At what strain along [0001] under uniaxial stress does the transverse strain of Si3C (P3m1) reach 0.804 %, to within 0.080 %? We answer this with calculations using PET-OMAD-S in UPET. In this exercise the calculations can be carried out only at the settings -2.4, -1.2, +1.2 and +2.4 %, so the answer must be chosen from among these values.

Starting at −1.2 %, we find 0.366 %.

So far the value is too low. Since a crystal that is stretched in one direction usually shrinks across it, the next setting should lie on the side that corrects this, and we therefore try −2.4 %, which gives 0.816 %. This falls within the tolerance, and with it the search ends after two runs in all.